**Exciton binding energy of crystals that contain titanium: search for a target value**

Among 12 crystals that contain titanium, one with an exciton binding energy of 0.683 eV (tolerance 0.040 eV) is sought. Each candidate is calculated in turn at the G0W0+BSE level in VASP. The crystal structures had been relaxed with HSE06 before these calculations.

Values of refractive index at 589 nm with excitons for each candidate, from earlier calculations, are listed below.

| candidate | structure | refractive index at 589 nm, with excitons |
|---|---|---|
| TiSi3O8 | P3m1 | 1.538 |
| Zr2TiSiO8 | Cmm2 | 2.179 |
| Zr2TiGeO8 | Cmm2 | 2.200 |
| ZrHf2TiO8 | C2/m | 2.172 |
| Ba2HfTiO6 | P4mm | 2.214 |
| Sr2HfTiO6 | I4/m | 2.200 |
| Ba2ZrTiO6 | P4mm | 2.246 |
| Zr3TiO8 | I-42m | 2.310 |
| Ba2TiSnO6 | Fm-3m | 2.293 |
| Li8TiSnO8 | Amm2 | 1.775 |
| Zr2HfTiO8 | Cmm2 | 2.196 |
| TiO2 | Pnma | 2.492 |

Among crystals that contain titanium, a higher refractive index at 589 nm with excitons has mostly been found together with a smaller exciton binding energy in earlier results. This trend is used to select candidates.

The first candidate is Ba2ZrTiO6. Its exciton binding energy comes out as 0.621 eV.

Too low. Moving to a lower refractive index at 589 nm with excitons, the next run is Ba2HfTiO6 (refractive index at 589 nm with excitons 2.214), with a result of 0.659 eV.

This meets the target of 0.683 eV, so the search ends with this crystal after two runs.